## HfSi3GeSnN8 (Pm): adjusting the pressure to reach a set lattice parameter c

The task in this exercise is to find the pressure that brings the lattice parameter c of HfSi3GeSnN8 (Pm) to 8.0251 Å, to within 0.0080 Å, using PBE as implemented in VASP. Calculations are available only at the following settings: 0, 1.5, 3, 4.5 and 6 GPa.

The first run, at 0 GPa, gives 8.0616 Å. Physics tells us that pressure usually shortens the lattice parameters. With the current value too high, the search moves to 1.5 GPa, which gives 8.0224 Å. This is within the tolerance, so the search ends. By interpolation, the setting for exactly 8.0251 Å is about 1.40 GPa.